At which pressure does the minimum direct gap of SiO2 (P6_322) come to 5.805 eV, to within 0.010 eV? This question is addressed through PBE calculations carried out in Quantum ESPRESSO 7.5. Calculations can be carried out only at the following settings: 0, 2, 4, 6 and 8 GPa.

The initial run was made at 0 GPa and produced 5.498 eV. The starting setting was the most extreme one available. Its value fell short of the target. Settings on the far side do not exist, so the search moved the other way. With 4 GPa, the value is 5.701 eV. A straight line through the last two runs reaches the target at about 6.0 GPa. The nearest available setting is 6 GPa, which gave 5.750 eV. A linear estimate from the last two results places the target at about 8.2 GPa. The run was made at 8 GPa, the closest setting available, and yielded 5.798 eV. The tolerance is met, and the search is accordingly closed.